The task is to find the biaxial strain in the (0001) plane at which SiGe6Sn5 (P31m) has a volume per atom of 27.472 Å³, within 0.050 Å³, using GFN1-xTB in tblite 0.8.0. The choice is limited to -1, 0, +1 and +2 %, since runs are possible only there.

A first run at 0 % yields 27.172 Å³. The value so far is too low. Since stretching a crystal usually gives it more volume, the next setting is +1 %, which gives 27.506 Å³.

That lies close enough to the target of 27.472 Å³, and the search stops here. Interpolation between the runs puts exactly 27.472 Å³ at about +0.90 %.